Which of 9 films with (001) faces that contain selenium has a work function of 4.82 eV within 0.05 eV? To answer this, the work function was calculated candidate by candidate using r2SCAN in the unnamed code.

For each candidate, the mean nearest-neighbour distance is available from earlier calculations and is given in the following table.

| candidate | crystal structure | film | mean nearest-neighbour distance (Å) |
|---|---|---|---|
| CsSeO4(001) | I4_1/amd | 3.6 Å | 1.938 |
| Ni3Se4(001) | C2/m | 10.5 Å | 2.314 |
| Ta4InTe4Se4(001) | F-43m | 5.6 Å | 2.619 |
| CuPSe(001) | Pnma | 8.0 Å | 2.204 |
| PdSe2(001) | Pa-3 | 12.7 Å | 2.451 |
| NbPSe(001) | Immm | 12.4 Å | 2.536 |
| TiSe(001) | Pnma | 6.3 Å | 2.554 |
| IrSnSe(001) | P2_1/c | 8.9 Å | 2.479 |
| ThBiSe(001) | P4/nmm | 8.7 Å | 3.172 |

Earlier results for films with (001) faces that contain selenium show that those with a larger mean nearest-neighbour distance mostly have a smaller work function. This trend guided the choice of candidates.

For PdSe2(001), the first candidate, the calculated work function is 5.01 eV.

Too high. Moving to a larger mean nearest-neighbour distance, the next candidate is IrSnSe(001) (2.479 Å), which yields 4.81 eV.

The result matches the target of 4.82 eV within the tolerance, so this is the crystal sought.